### Ionisation energy across films with (11-20) faces and choice of a crystal with the wanted value

Which of 14 films with (11-20) faces has an ionisation energy of 5.53 eV, within 0.05 eV? To answer this, the ionisation energy was calculated for one candidate at a time with HSE06 in VASP 6.6.1. The geometries used here come from an earlier relaxation with PBEsol.

The band gap of each candidate, known from earlier calculations, is listed in the following table.

| candidate | crystal structure | film | band gap (eV) |
|---|---|---|---|
| MgZnCd2S4(11-20) | P3m1 | 10.0 Å | 3.204 |
| Mg3ZnO4(11-20) | R-3m | 4.5 Å | 2.084 |
| HgSe(11-20) | wurtzite | 8.7 Å | 1.467 |
| MgSnN2(11-20) | R3m | 6.8 Å | 1.377 |
| ZnCdTe2(11-20) | P3m1 | 8.8 Å | 2.684 |
| BiP(11-20) | R3m | 12.2 Å | 0.480 |
| AlGa2As3(11-20) | P3m1 | 6.0 Å | 0.819 |
| ZrSiC2(11-20) | R3m | 6.6 Å | 1.433 |
| Ge3TeSeS(11-20) | P3m1 | 4.0 Å | 1.486 |
| LiSbTe2(11-20) | R-3m | 8.5 Å | 1.062 |
| Al3AsP2(11-20) | P3m1 | 9.8 Å | 1.549 |
| Al2TeC(11-20) | R3m | 7.3 Å | 1.489 |
| AlGaInAs3(11-20) | P3m1 | 6.2 Å | 0.904 |
| Sc2O3(11-20) | R3m | 10.2 Å | 4.865 |

For films with (11-20) faces, earlier results indicate that the ionisation energy is mostly higher where the band gap is larger. This relation was used to choose candidates.

1. To begin, Al3AsP2(11-20) is taken, giving an ionisation energy of 6.05 eV.
2. Too high. A crystal with a smaller band gap is chosen, AlGa2As3(11-20) (0.819 eV), and gives 5.54 eV.

Because this result lies within the tolerance, this crystal is the one sought, identified after two runs.